To find the biaxial strain in the (001) plane at which Ba2ZnSb2 (Ibam) has a minimum direct gap of 0.663 eV (within 0.004 eV), I did a series of PBE runs with SIESTA 5.4.2. I should mention that I'm limited to -1, -0.5, 0, +0.5 and +1 %, and runs at any other setting aren't possible.

At -1 %, the starting point, the result was 0.600 eV. The first run used a setting at one end of the range, and its result was too low. That leaves only the settings on one side, so I tried 0 % next, which gave 0.642 eV. A linear estimate from the last two points puts the target at roughly +0.50 %, so the next run was at +0.5 %, the closest available setting, giving 0.662 eV. That falls within the tolerance, so no further runs were needed.